Choosing among crystals that contain scandium by minimum direct gap

We have 12 crystals that contain scandium. We look for one with a minimum direct gap of 1.54 eV, within 0.09 eV. Each candidate is calculated separately with rev-vdW-DF2, using CP2K 2026.2. Start with what is known. Earlier calculations give the following formation energies for the candidates.

| candidate | structure | formation energy (eV/atom) |
|---|---|---|
| CaScH2N | P-6m2 | -0.5304 |
| ScGeSbTe4 | R3m | -0.3729 |
| Sc2Sb2Te3Se3 | Cm | -0.7739 |
| ScAlN2 | P4/mmm | -1.6587 |
| ScAlN2 | R-3m | -1.7599 |
| ScGeBiTe4 | R3m | -0.5590 |
| ScGe2SbS5 | P3m1 | -0.8627 |
| ScGe2SbTe5 | Cm | -0.3871 |
| ScAlBN3 | P3m1 | -0.9457 |
| ScAl4GaN6 | Cm | -1.4824 |
| ScInN2 | R3m | -0.9313 |
| Sc2GeTe4 | I-4m2 | -0.9292 |

What do earlier results tell us? For crystals that contain scandium, the minimum direct gap is mostly smaller when the formation energy is higher. We pick candidates with this in mind.

We start with ScGe2SbS5. The result is 0.84 eV. The value is below the target. The next candidate should have a lower formation energy. We take ScAl4GaN6, whose formation energy is -1.4824 eV/atom. The result is 3.52 eV. By a linear estimate, the target needs a formation energy of about -1.0246 eV/atom. The nearest crystal left is ScAlBN3, with -0.9457 eV/atom. Its value is 1.37 eV. The results so far and the search rule place the wanted formation energy between -1.4824 eV/atom and -0.9457 eV/atom. None of the untried candidates has a formation energy in that range. The closest result was that of ScAlBN3, at 1.37 eV. The search ends here after three runs.